At which pressure does V2CO (R-3m) reach a density of 6.271 g/cm³, within 0.006 g/cm³? We determine this by LDA calculations with CP2K 2026.2. The runs can only be carried out at the following settings: 0, 1.5, 3 and 6 GPa.

We start at 3 GPa and obtain 6.213 g/cm³.

Known from physics: pressure raises the density. With the current value too low, the search moves to 6 GPa and obtains 6.273 g/cm³.

The target is reached within the tolerance after two runs, and the search is complete.